Calculations with PBE in CP2K 2026.2 are made for one candidate after another, to find which of 14 crystals that contain arsenic has a formation energy of −0.23 eV/atom within 0.03 eV/atom.

The volume per atom of every candidate is known from previous calculations and is tabulated as follows.

```
candidate,volume per atom (Å³)
TaAs (I4_1md),17.608
Al5As4P (R3m),23.047
Ga3In3AsP5 (Cm),24.276
AlAs (zinc blende),23.594
Al6Ga2As7P (Cm),23.328
Al3AsP2 (I-4m2),21.758
Al4SbAsP2 (Pmm2),23.668
Ga2InSbAs2 (Imm2),27.914
HfCo3Ir3As4 (Amm2),14.559
Hf5As4C (R-3m),18.302
Cs2Cd3As2Se (P6/mmm),62.391
ZrHfAsC (P4/mmm),16.681
Nb2AsP (Imm2),16.906
Ga3In2SbAs4 (Cm),27.512
```

For crystals that contain arsenic, previous results indicate that the formation energy is mostly higher where the volume per atom is larger. Candidates are chosen accordingly.

For the first candidate, AlAs, the formation energy is found to be −0.49 eV/atom.

As the value is below the target, Ga2InSbAs2 is tried next, having a larger volume per atom (27.914 Å³). It yields −0.23 eV/atom.

This crystal fulfils the requirement. No further candidates are examined.